# Finding a crystal with a given maximum atomic spin moment among crystals that contain manganese

We look for a crystal with a maximum atomic spin moment of 4.30 μB, within 0.07 μB, among 12 crystals that contain manganese. Each candidate is calculated separately with PBEsol, using GPAW 26.7.0. The table below gives the volume per atom of each candidate, taken from earlier calculations.

```
candidate	volume per atom (Å³)
Na3MnAsCO7 (P2_1/m)	12.6
MnCdAg2Cl6 (R3)	22.3
MnTeSe (P2_1/c)	19.5
MnPb4Te3S2 (C2/m)	28.1
SrMnAuAs2 (I-4m2)	21.0
MnWB8 (P2/m)	7.9
KLiMnS2 (I-4m2)	20.9
MnCo2CuGe2 (P-3m1)	12.0
MnCu2Sn (Cmcm)	14.2
Li2MnSnS4 (I-42m)	21.4
Ba2TiMnO6 (Fm-3m)	12.2
CaMgMnO4 (I4mm)	10.8
```

Among crystals that contain manganese, a larger volume per atom has mostly gone together with a larger maximum atomic spin moment in earlier results, and the search uses this as a guide. For CaMgMnO4, the first candidate, the result is 2.47 μB. The result lies below the target, so the next choice is KLiMnS2, with a larger volume per atom of 20.9 Å³. This gives 4.07 μB. Joining the last two results with a straight line points to a volume per atom of about 22.4 Å³. Among those still untried, MnCdAg2Cl6 (22.3 Å³) is nearest, and its result is 4.29 μB. This crystal is therefore the one that was looked for, and the search ends here.